# Crystals that contain gallium: locating a crystal with a prescribed maximum zone-centre phonon frequency without LO shift

To identify a crystal with a maximum zone-centre phonon frequency without LO shift of 317.3 cm⁻¹ (tolerance 20.0 cm⁻¹) among 12 crystals that contain gallium, PBEsol calculations were run in the unnamed code for one candidate at a time.

Values of the bulk modulus from earlier calculations are given for all candidates in the table that follows.

```
candidate	structure	bulk modulus (GPa)
Ga2In3As3P2	R3m	63.6
GaIn2Sb3	P3m1	45.0
Ga2O3	C2/m	169.6
Nb2GaC	P6_3/mmc	193.5
YGaIn2O6	P-6m2	156.3
GaAlSb2	R3m	52.7
Al2GaSb2As	P3m1	57.9
Sc4GaInN6	Pm	204.7
Sc4GaPt3	R-3m	131.7
Al4GaN5	R3m	198.4
GaAuSiSe4	I-4	39.8
Ga3Te4	Fd-3m	48.9
```

For crystals that contain gallium, previous results indicated that a higher bulk modulus was mostly accompanied by a higher maximum zone-centre phonon frequency without LO shift. This trend was used to choose the next candidate. The search began with Nb2GaC, which gave 656.7 cm⁻¹. The value was above the target. A crystal with a lower bulk modulus, Ga2In3As3P2 at 63.6 GPa, was calculated next and yielded 327.3 cm⁻¹. This value agreed with the target of 317.3 cm⁻¹ within the tolerance, and the crystal was taken as the one sought.